We search for the pressure that brings the mean nearest-neighbour distance of SrLa2Sn3O9 (P-3m1) to 2.1850 Å within 0.0020 Å, using PBEsol in VASP. The setup permits calculations at 0, 2.5, 5 and 10 GPa and at no other settings.

We start at 2.5 GPa and obtain 2.1935 Å. The current result is too high, and pressure usually brings the atoms closer together. The search therefore tries 5 GPa next and obtains 2.1844 Å. The result lies within the tolerance, which ends the search after two runs.